The question is which of 13 crystals that contain aluminium reaches a density of 5.0 g/cm³, within 0.2 g/cm³. I compute the candidates one by one with r2SCAN in the unnamed code. For all candidates, the mean atomic mass is known in advance:

| candidate | mean atomic mass (u) |
|---|---|
| AlPt (P2_13) | 111.03 |
| AlCu3 (Cu3Au type) | 54.41 |
| Ti4AlC3 (P6_3/mmc) | 31.81 |
| GaAl3N4 (Pmm2) | 25.84 |
| LiAlH4 (I4_1/a) | 6.33 |
| Al2O3 (P-6m2) | 20.39 |
| Al2Pt (I4/mcm) | 83.01 |
| LaAl2N3 (I4/mmm) | 39.15 |
| AlCu (rock salt) | 45.26 |
| Al2As (P4/nmm) | 42.96 |
| Ga3AlN4 (P-4m2) | 36.52 |
| AlNi2 (P6/mmm) | 48.12 |
| AlGa2P3 (P3m1) | 43.23 |

Among crystals that contain aluminium, those with a higher mean atomic mass have mostly shown a higher density in earlier results. I relied on this when selecting candidates.

AlGa2P3 comes first, and its density is 3.5 g/cm³.

The result is too low. I move to a higher mean atomic mass and try AlCu3 (54.41 u), which gives 7.5 g/cm³.

A linear estimate from the last two results points to a mean atomic mass near 47.42 u. The closest remaining candidate is AlNi2, at 48.12 u, which gives 6.9 g/cm³.

Since the value is above the target, I choose AlCu, whose mean atomic mass is lower at 45.26 u. Its result is 4.8 g/cm³.

So this crystal is the one I was looking for, found after four runs.